**Pressure as a control on the band gap of GaN (wurtzite)**

We search for the pressure that brings the band gap of GaN (wurtzite) to 2.07 eV, with a tolerance of 0.01 eV. Each run uses PBEsol in VASP. The calculations can be set up for the following settings and no others: 0, 2.5, 5 and 7.5 GPa.

A first run at 0 GPa returns 1.90 eV. The first result, taken at an end of the range, was too low. This leaves only one direction open. Running with 2.5 GPa gives 1.99 eV. Fitting a straight line to the last two results puts the target near 4.7 GPa. The run at 5 GPa, the nearest setting, gives 2.07 eV. The value is close enough to the target, so the search ends after three runs.